# A beginner's guide to choosing among crystals of space group Pm by volume per atom

Using WC in SIESTA 5.4.2, we calculate the volume per atom of one candidate at a time, looking among 10 crystals of space group Pm for one that gives 15.567 Å³ within 0.300 Å³.

For every candidate, the mean atomic mass is already known. The table lists it.

```
candidate	mean atomic mass (u)
AlGaIn2P4	56.3
ZrHfGe2O8	45.2
Zr3Ti5Si8	46.1
TiNbV2O8	30.9
Co2Ni2Si3Ge	49.0
Ga3InAs2N2	62.7
Zr3Nb5Si8	60.2
Si7C9	19.0
TiV2WO8	38.5
HfTi3Si3Ge	59.9
```

Earlier results tell us something helpful about crystals of space group Pm: those with a higher mean atomic mass mostly have a larger volume per atom. We let this guide the search.

The first candidate is Co2Ni2Si3Ge, and its volume per atom comes out as 12.061 Å³. Too low. The next candidate should have a higher mean atomic mass, so we take Zr3Nb5Si8, at 60.2 u, and get 16.038 Å³. From a linear estimate through the last two points, the target lay near a mean atomic mass of 58.9 u. The nearest candidate left was HfTi3Si3Ge, with 59.9 u. Its result was 15.513 Å³. This crystal matches the target closely enough, and the search is complete.